At what share of Si replaced by Sn does the band gap of SiO2 (Fd-3m) reach 2.96 eV, to within 0.20 eV? In this example we answer that question with LAK calculations in VASP. Note for beginners: the structures were not relaxed with the same method. That step was done beforehand with r2SCAN. Only the following settings are available for the runs: 0, 25, 50, 75 and 100 %.

Starting at 25 %, we obtain 4.19 eV.

Since the result is too high and one point tells us nothing about the direction, we add a run at 75 %. This gives 2.95 eV.

That is close enough to the target of 2.96 eV, and we can stop.